The density of GaInSb2 (P3m1) was to be brought to 5.479 g/cm³, within 0.010 g/cm³, by choice of the pressure. The runs used PBE in VASP 6.6.1. No runs were possible between or beyond the listed settings, which were 0, 0.5, 1 and 2 GPa.

The search began at 0.5 GPa, which gave 5.411 g/cm³.

The result up to this point was too low, and pressure raises the density. The search therefore went on with 1 GPa, which gave 5.474 g/cm³.

This was close enough to 5.479 g/cm³, and the search was closed after two runs.